# Searching films with (010) faces for a target ionisation energy

This search covered 12 films with (010) faces and sought an ionisation energy of 5.4 eV, within 0.1 eV. Each candidate was calculated individually with HSE06 using VASP. The geometries were taken from an earlier relaxation with r2SCAN. Earlier calculations had provided the band gap for every candidate, as summarised in the following table.

| candidate | crystal structure | film | band gap (eV) |
|---|---|---|---|
| AlBN2(010) | Pmc2_1 | 5.0 Å | 3.38 |
| ZnHg2Te3(010) | Imm2 | 20.6 Å | 1.02 |
| ZnCdO2(010) | Cm | 5.1 Å | 2.41 |
| GaIn3Sb2As2(010) | Cm | 6.6 Å | 0.84 |
| ScAl5N6(010) | C2/m | 8.8 Å | 1.89 |
| TaNbP2(010) | Pc | 9.4 Å | 0.22 |
| Sc5GaN6(010) | C2/m | 14.1 Å | 1.63 |
| MgGeP2(010) | Pna2_1 | 4.1 Å | 2.33 |
| Sn2Te5(010) | C2/m | 8.6 Å | 1.13 |
| MgZn2CdS4(010) | Cm | 7.8 Å | 3.64 |
| Al3InN4(010) | Cm | 8.0 Å | 2.71 |
| HfTiO4(010) | P2_12_12 | 5.1 Å | 4.54 |

Earlier results for films with (010) faces showed that those with a larger band gap mostly had a higher ionisation energy. This trend guided the choice of candidates.

1. First, 5.1 eV was obtained for GaIn3Sb2As2(010).
2. As the result was too low, Sn2Te5(010) followed, with a larger band gap of 1.13 eV. It gave 5.0 eV.
3. The value for Sn2Te5(010) did not follow the rule of thumb and lay further from the target. The band gap alone thus did not decide the outcome, and the search proceeded. As the result was too low, Sc5GaN6(010) followed, with a larger band gap of 1.63 eV. It gave 3.9 eV.
4. With Sc5GaN6(010), the result moved in the wrong direction, which indicated that the band gap was not all that counted. Further candidates were calculated. Since the value fell short of the target, the next candidate was chosen with a larger band gap. The calculation for AlBN2(010) (3.38 eV) yielded 6.9 eV.
5. From a straight line through the two latest results, the target was expected near a band gap of 2.50 eV. We therefore calculated ZnCdO2(010), with 2.41 eV, and obtained 6.7 eV.
6. The result exceeded the target, so a candidate with a smaller band gap was calculated next. For ScAl5N6(010), with 1.89 eV, the result was 5.5 eV.

This value fell within the tolerance, so the crystal was accepted and the search was concluded.